# Selecting among crystals of space group I4/mcm that contain selenium by formation energy

Task: find which of 8 crystals of space group I4/mcm that contain selenium has a formation energy of -0.91 eV/atom, within 0.02 eV/atom. Formation energy is calculated one candidate at a time with PBE in VASP 6.6.1. Earlier calculations give the mean nearest-neighbour distance for each candidate:

```
candidate,mean nearest-neighbour distance (Å)
TlSe,2.93
CaMnSe3,2.63
GaTlSe2,2.67
NaGaSe2,2.65
CaOsSe3,2.65
CdPbSe2,2.87
InTlSe2,2.86
ZnSnSe2,2.91
```

Earlier results for crystals of space group I4/mcm that contain selenium show that those with a larger mean nearest-neighbour distance mostly have a higher formation energy. This guides the choice of the next candidate.

The search starts with GaTlSe2: formation energy is -0.56 eV/atom. To bring the value down, CaMnSe3 (mean nearest-neighbour distance 2.63 Å, so smaller) is tried: -0.90 eV/atom. This is close enough to -0.91 eV/atom. The crystal sought has been found after two runs.